Goal of this search: a maximum zone-centre phonon frequency without LO shift of 347.6 cm⁻¹ for SiGe (zinc blende), with a tolerance of 1.0 cm⁻¹. The setting varied is biaxial strain in the (110) plane. Calculations use GFN1-xTB in tblite 0.8.0. Each run must use one of the listed settings. These are -1.2, 0, +1.2 and +2.4 %.

At 0 %, the first run gives 332.2 cm⁻¹. That is too low. One run does not show which way to go. So a second run follows at +2.4 %. It gives 321.6 cm⁻¹.

The result moved away from the target. Next is -1.2 %, on the other side. It gives 347.0 cm⁻¹. Close enough. The target of 347.6 cm⁻¹ is reached, and the search ends after three runs.